**Screening crystals that contain hafnium by formation energy**

Target: a formation energy of -2.77 eV/atom, give or take 0.09 eV/atom. Candidates: 12 crystals that contain hafnium. Method: PBEsol in the unnamed code, one crystal per run.

The table lists the mean nearest-neighbour distance of every candidate, taken from earlier calculations.

| candidate | mean nearest-neighbour distance (Å) |
|---|---|
| ScHfN2 (R-3m) | 2.235 |
| HfS2 (P2_1/c) | 2.514 |
| HfPbBi2O6 (Pmm2) | 2.128 |
| HfTi2N2O (I4mm) | 2.092 |
| HfZnBi (P4/mmm) | 3.026 |
| HfNb3O8 (Immm) | 2.033 |
| Hf3SnO8 (Pmm2) | 2.040 |
| HfTa3O8 (Pmmm) | 2.021 |
| Hf2TiVO8 (Cm) | 1.889 |
| ZrHf2S6 (Immm) | 2.664 |
| Hf3Ge2 (P4/mbm) | 2.680 |
| HfCdO3 (R-3) | 2.077 |

In earlier results for crystals that contain hafnium, mean nearest-neighbour distance and formation energy mostly rise together: a larger mean nearest-neighbour distance, a higher formation energy. That tells us where to look.

The first crystal calculated is ZrHf2S6. Result: -1.32 eV/atom. The result is above the target, so we move to a smaller mean nearest-neighbour distance. HfPbBi2O6 has 2.128 Å and gives -1.69 eV/atom. Too high. So next a crystal with a smaller mean nearest-neighbour distance: HfTa3O8, whose mean nearest-neighbour distance is 2.021 Å. It gives -2.82 eV/atom. So this is the crystal we were looking for.